The question is which biaxial strain in the (001) plane brings the mean nearest-neighbour distance of Sr2HfSnO6 (C2/m) to 2.1838 Å, within 0.0010 Å. Calculations with PBE in ABINIT answer it. Runs are possible only at -1, 0, +1 and +2 %.

The first run, at 0 %, gives 2.1703 Å.

So far the result is too low. Since stretching a crystal usually moves its atoms apart, the next setting is +1 %. It gave 2.1772 Å.

A straight line through the last two runs reaches the target near +2.0 %. The nearest available setting is +2 %. It gives 2.1839 Å.

This is within the tolerance. The search ends.